The question is which biaxial strain in the (010) plane brings the density of Cd3Ni3Te4 (Pm) to 7.924 g/cm³ within 0.010 g/cm³. It is answered by runs with PBEsol in the unnamed plane-wave code. The available settings are limited to -2.4, -1.6, -0.8 and 0 %.

A first calculation at 0 % yields 7.687 g/cm³. So far the value is too low. It is known that stretching a crystal usually lowers its density. This points to -0.8 % as the next setting. The result is 7.765 g/cm³. The linear estimate from the last two runs is about -2.43 %. The next run uses the nearest available setting, -2.4 %, and gives 7.920 g/cm³. The result is close enough to the target. No further runs are needed.

The following table gives all runs in sequence.

```
strain (%)  density (g/cm³)
0                     7.687
-0.8                  7.765
-2.4                  7.920
```